## Finding a crystal with a wanted mean nearest-neighbour distance among crystals of four elements

The task is to pick from 13 crystals of four elements the one whose mean nearest-neighbour distance is 2.0393 Å, to within 0.0300 Å. Each candidate in turn is calculated with PET-MAD-S 1.6, using UPET 0.3.1. The mean atomic mass of every candidate is known in advance. It is listed below.

| candidate | mean atomic mass (u) |
|---|---|
| Pd4Sb4TeSe3 (R3) | 106 |
| ZrTi2TaSi8 (Amm2) | 49 |
| Al2In3As2P3 (Imm2) | 64 |
| AlBSbN (R3m) | 43 |
| GaSb2As2P (I-4m2) | 82 |
| GaIn3As2P2 (Cm) | 78 |
| Ta2SiSnC4 (P3m1) | 70 |
| ReWMoSe9 (P3m1) | 98 |
| Mg2Zn4Se3S3 (P3m1) | 54 |
| HgPbTeS (P3m1) | 142 |
| Ga2In2SbAs3 (Pm) | 89 |
| Al2Ga2SbAs3 (P3m1) | 67 |
| YScGa2N4 (P3m1) | 41 |

For crystals of four elements, earlier results show that a higher mean atomic mass mostly goes with a larger mean nearest-neighbour distance. This guides the choice.

The first calculation, for ReWMoSe9, gives a mean nearest-neighbour distance of 2.2984 Å. The value is too high. Next comes Al2Ga2SbAs3, whose mean atomic mass is lower, at 67 u. It gives 2.4828 Å. Al2Ga2SbAs3 breaks the rule, since its result moved away from the target. The mean atomic mass alone does not decide. We continue. We need to come down, so we choose YScGa2N4, whose mean atomic mass is lower, at 41 u. This gives 2.0154 Å. This is the crystal we looked for.